Finding the pressure that gives MnZnAlCu (P4mm) a target lattice parameter a

The task is to find the pressure that gives MnZnAlCu (P4mm) a lattice parameter a of 2.753 Å, to within 0.004 Å. The runs use PBE in VASP. Calculations are available only at the following settings: 0, 4, 8 and 12 GPa.

A first calculation at 0 GPa yields 2.761 Å.

So far the result is too high. It is known that pressure usually shortens the lattice parameters. The search therefore continues with 4 GPa and obtains 2.740 Å.

Between the neighbouring settings 0 GPa and 4 GPa the result passes the target value of 2.753 Å, but neither lies within the tolerance. The best available setting is 0 GPa, which gives 2.761 Å. Interpolating linearly puts the target at about 1.5 GPa.